Looking for the share of Pb replaced by Hf that puts the mean nearest-neighbour distance of PbO2 (rutile) at 2.083 Å to within 0.003 Å, using PET-MAD-S 1.6 calculations in UPET. The available settings are limited to 0, 25, 50, 75 and 100 %, and the answer must be sought among these.

The first run, at 25 %, gives 2.117 Å. Above target. A second run at 75 % should show the direction. It gives 2.091 Å. Drawing a straight line through the last two points puts the target near 90 %. So next is 100 %: 2.083 Å. Close enough to 2.083 Å, so we're done.